Which pressure gives AgW3 (Cmmm) the lattice parameter b I want

At which pressure does the lattice parameter b of AgW3 (Cmmm) reach 4.3710 Å, within 0.0010 Å? I answered this with PBEsol calculations in SIESTA 5.4.2. Runs are possible at 0, 1.5, 3 and 4.5 GPa and at no other settings.

Starting at 0 GPa, I get 4.3903 Å.

The result so far is too high. Since pressure usually shortens the lattice parameters, I moved to 3 GPa, which gives 4.3714 Å.

That is within the tolerance, so the search ends here.